## Searching crystals that contain arsenic for a target effective electron mass

We sought, among 11 crystals that contain arsenic, one with an effective electron mass of 0.190 mₑ, within 0.010 mₑ. The effective electron mass was calculated for one candidate at a time, using r2SCAN in the unnamed code.

Values of the band gap from earlier calculations are available for all candidates and are collected in the table below.

| candidate | structure | band gap (eV) |
|---|---|---|
| Al4SbAs3 | Cm | 1.54 |
| Al7Sb4As3 | Cm | 1.18 |
| Al3B2AsP4 | R3m | 0.80 |
| Al3BAs2P2 | Fmm2 | 1.28 |
| GaIn2AsP2 | Cc | 0.97 |
| Mg2SiGeAs4 | I-4 | 1.46 |
| Al3InSb3As | R3m | 0.86 |
| Al2SbAs | P-4m2 | 1.08 |
| In3AsP2 | Cc | 0.70 |
| Al2SbAs | Pmn2_1 | 1.16 |
| In4AsP3 | Amm2 | 0.74 |

For crystals that contain arsenic, earlier results indicate that the effective electron mass is mostly larger where the band gap is larger. This served as a guide in the search.

The first candidate, Al7Sb4As3, gives an effective electron mass of 0.355 mₑ. With the value above the target, we turned to Al3InSb3As, whose band gap is smaller at 0.86 eV, giving 0.158 mₑ. Assuming a linear relation between the last two points, the target corresponds to a band gap of roughly 0.91 eV. Among the candidates left, GaIn2AsP2 is closest at 0.97 eV, and it yields 0.067 mₑ. Against the expected trend, GaIn2AsP2 moved the result further from the target. Since the band gap does not account for everything, we continued. With the value below the target, we turned to Al2SbAs (Pmn2_1), whose band gap is larger at 1.16 eV, giving 0.343 mₑ. From the last two results, a straight line meets the target at a band gap of roughly 1.05 eV. Among those left, Al2SbAs (P-4m2) is nearest with 1.08 eV, and its result is 0.185 mₑ. No other candidates were needed, because this crystal meets the target of 0.190 mₑ within the tolerance.